Among 14 crystals of space group I-4m2 that contain phosphorus, one is sought whose static permittivity lies within 0.10 of 11.33. The static permittivity is obtained candidate by candidate from PBEsol calculations in VASP.

Earlier calculations give the minimum direct gap of every candidate, as set out in the following table.

```
candidate	minimum direct gap (eV)
Y2VPO8	3.03
Y2AsPO8	4.22
AlGa2P3	1.66
AlGa2AsP2	1.35
Al3AsP2	1.74
Lu2AsPO8	4.19
Al2InAsP2	1.68
AlGa4P5	1.44
Al5As4P	1.45
Al3As2P	1.71
Al4GaAs3P2	1.43
Al2GaAsP2	1.61
Al2InP3	1.69
Al2GaP3	1.73
```

In earlier results for crystals of space group I-4m2 that contain phosphorus, those with a larger minimum direct gap have mostly shown a lower static permittivity. The search makes use of this. Y2AsPO8 is taken first. Its static permittivity is 9.76. The value lies below the target, so Y2VPO8, whose minimum direct gap of 3.03 eV is smaller, is calculated next, giving 10.44. The straight line through the two most recent results meets the target at a minimum direct gap of about 1.47 eV. Nearest of the rest is Al5As4P, at 1.45 eV, with a result of 11.37. As the value meets the target of 11.33 within the tolerance, the search ends with this crystal.